Using PBE in VASP, the formation energy is calculated for candidates from 11 crystals that contain barium in turn until one lies within 0.080 eV/atom of -2.699 eV/atom. Earlier calculations give the volume per atom for every candidate, as shown in the following table.

| candidate | structure | volume per atom (Å³) |
|---|---|---|
| BaCaCl2F2 | R-3m | 24.90 |
| BaPtAs | P2_13 | 26.46 |
| Ba2NbAlO6 | P4/mmm | 13.25 |
| Ba3Cd2Sb4 | C2/m | 36.04 |
| BaSr2Ta3O9 | P4/mmm | 13.65 |
| BaTi2SnO6 | P4mm | 13.88 |
| BaLa2V5 | P6_3/mmc | 24.56 |
| Ba2NaLiP2 | P-62m | 27.63 |
| BaTiSO2 | Pm | 18.61 |
| Ba2TiSnO6 | Amm2 | 14.18 |
| BaSrTaInO6 | I4/mmm | 14.55 |

Among crystals that contain barium, a larger volume per atom has mostly gone with a higher formation energy in earlier results. The choice of candidates follows this trend. Starting with Ba2NbAlO6, the result is -2.880 eV/atom. Since the value is below the target, a crystal with a larger volume per atom is chosen next. This is BaSrTaInO6 (14.55 Å³), which gives -2.598 eV/atom. To bring the value down, BaSr2Ta3O9 is calculated next, with a smaller volume per atom of 13.65 Å³. It yields -2.867 eV/atom. The value falls short of the target, so the search moves to a larger volume per atom. Ba2TiSnO6, at 14.18 Å³, gives -2.637 eV/atom. This crystal is the one that was looked for, and the search ends here.